Which of the films that contain phosphorus reaches a given ionisation energy

Which of 15 films that contain phosphorus has an ionisation energy of 4.89 eV, within 0.07 eV? This is answered by calculating the ionisation energy of one candidate at a time, with PBEsol in VASP 6.6.1.

Earlier calculations give the mean nearest-neighbour distance for every candidate, as shown in the following table.

| candidate | crystal structure | film | mean nearest-neighbour distance (Å) |
|---|---|---|---|
| InBP2(11-20) | R3m | 3.6 Å | 2.036 |
| SrCd2SbP(11-20) | – | 9 Å, P at the surface | 2.750 |
| Ga3SbAsP(010) | Cm | 4.1 Å | 2.372 |
| Ga6As5P(010) | Cm | 11.9 Å | 2.402 |
| Al4InP5(11-20) | R3m | 3.9 Å | 2.317 |
| Ga3As2P(010) | Imm2 | 11.8 Å | 2.380 |
| Al2Ga2InP5(100) | I-4m2 | 5.9 Å | 2.370 |
| NaZnP(100) | P4/nmm | 6.0 Å | 2.560 |
| OsP2(010) | Pnnm | 11.8 Å | 2.251 |
| AlIn2Sb2P(11-20) | P3m1 | 4.4 Å | 2.559 |
| Al2PN(010) | Cm | 15.6 Å | 1.993 |
| AlGa2AsP2(010) | Cm | 5.9 Å | 2.357 |
| Ga2AsP(100) | P-4m2 | 9.8 Å | 2.374 |
| In2AsP(110) | – | 8 Å, As at the surface | 2.540 |
| Al2AsP(010) | Pmc2_1 | 6.8 Å | 2.378 |

Within films that contain phosphorus, previous results show an opposite trend between the two properties: as the mean nearest-neighbour distance increases, the ionisation energy mostly decreases. The next candidate is chosen with this in mind. SrCd2SbP(11-20) is calculated first, with a result of 3.68 eV. That is below the target. The next candidate therefore has a smaller mean nearest-neighbour distance: Al2Ga2InP5(100), at 2.370 Å, which gives 5.27 eV. Drawing a straight line through the last two points gives a mean nearest-neighbour distance of roughly 2.461 Å for the target, and the nearest remaining candidate, Ga6As5P(010) (2.402 Å), yields 4.95 eV. With this result the search is complete. It took three runs in total.